Target: a surface energy of 2.830 J/m² for Ti4Al2CN (P-3m1), within 0.002 J/m². The setting varied is thickness of a film with (10-10) faces, and each run is carried out with PBEsol in Quantum ESPRESSO 7.5. Only the settings 5.2, 7.8, 10.4 and 13 Å are available for runs in this workflow.

The search begins with a run at 5.2 Å. The result is 2.623 J/m².

With the first run at the limit of the range giving too low a value, the remaining settings all lie on one side of it. Of these, 10.4 Å is taken next. The result is 2.829 J/m².

This lies within the tolerance, so the search ends.